Which thickness of a film with (10-10) faces brings the mean nearest-neighbour distance of Os (hcp) to 2.674 Å, within 0.001 Å? Calculations with PET-OMat-S in UPET 0.3.1 can answer this. Calculations can only be run at the following settings: 7.1, 9.4, 11.8 and 14.2 Å.

At 7.1 Å, the calculation gives 2.652 Å. Since the starting point was an extreme setting and the result was too low, the search can only move in one direction. The next candidate is 9.4 Å, and it yields 2.664 Å.

That moved toward the target without reaching it. Continuing in the same direction to 11.8 Å gave 2.668 Å. The last step went the right way but not far enough, so the next run was at 14.2 Å, further on. It gave 2.674 Å. With the result inside the tolerance, the search stops at this point.

The full set of runs, in the order in which they were carried out, is given below.

| thickness (Å) | mean nearest-neighbour distance (Å) |
|---|---|
| 7.1 | 2.652 |
| 9.4 | 2.664 |
| 11.8 | 2.668 |
| 14.2 | 2.674 |